Which of the crystals that contain nickel has the wanted effective electron mass

We search 11 crystals that contain nickel for an effective electron mass of 1.40 mₑ, with a tolerance of 0.06 mₑ. Candidates are calculated one by one using r2SCAN+rVV10 in the unnamed code.

Previous calculations provide the band gap of each candidate. The table lists them.

| candidate | band gap (eV) |
|---|---|
| Rb4Ni3Pd3S8 (C2) | 1.12 |
| SrNiO3 (P6_3mc) | 1.69 |
| Zr3TiNi4Ge4 (P-43m) | 0.78 |
| YNiSb (half-Heusler) | 0.40 |
| MgNiO3 (R-3) | 1.64 |
| TiNiGe (half-Heusler) | 0.75 |
| LaNiBi (half-Heusler) | 0.50 |
| Y2ZnNiO6 (R-3) | 1.62 |
| ZrTi3Ni4Ge4 (P-43m) | 0.76 |
| BaNiO2 (Cmcm) | 0.80 |
| LuYNi2Sb2 (P-4m2) | 0.34 |

Earlier results for crystals that contain nickel suggest a rule. Those with a larger band gap mostly show a larger effective electron mass, and this steers the choice. First we calculate LuYNi2Sb2: the effective electron mass is 0.72 mₑ. The value is too low. TiNiGe, with a larger band gap of 0.75 eV, comes next and gives 0.93 mₑ. A straight line through the last two results puts the target at a band gap of about 1.67 eV. Of those left, SrNiO3 comes nearest (1.69 eV), and it gives 1.42 mₑ. The result matches the target of 1.40 mₑ, so this is the crystal sought. The search ends after three runs.